Which of the films with (001) faces has the wanted work function

We look for a work function of 4.71 eV, within 0.09 eV, among 11 films with (001) faces. Each candidate gets its own PBEsol calculation in GPAW.

The mean nearest-neighbour distance of every candidate has been calculated before. These values appear in the table.

```
candidate,crystal structure,film,mean nearest-neighbour distance (Å)
LaS(001),rock salt,5.8 Å,2.876
MnGe(001),P2_13,7.0 Å,2.412
W3Mo2Si10(001),C2/m,14.8 Å,2.559
Ni3Ru2(001),–,"9 Å, Ru at the surface",2.449
LiMgAg(001),–,"10 Å, Li at the surface",2.786
Ta3Si5Ge(001),C2,6.6 Å,2.610
Hf2Ag(001),I4/mmm,17.7 Å,2.956
PdSeS(001),P2_1/c,8.5 Å,2.274
ScGe(001),Cmcm,5.6 Å,2.661
HfTa2Ge6(001),C222,20.5 Å,2.670
RhSn(001),P2_13,5.1 Å,2.629
```

The choice is guided by earlier results. For films with (001) faces, a larger mean nearest-neighbour distance mostly means a smaller work function.

We start with LiMgAg(001), which gives 2.72 eV.

Below target. We move to a smaller mean nearest-neighbour distance and calculate PdSeS(001), at 2.274 Å. This gives 4.86 eV.

Too high. Next comes MnGe(001), whose mean nearest-neighbour distance is larger at 2.412 Å. Its result is 4.42 eV.

The search ends without a match. The results so far and the search rule place the wanted mean nearest-neighbour distance between 2.274 Å and 2.412 Å. None of the untried candidates falls in that range. The closest result was 4.86 eV, for PdSeS(001).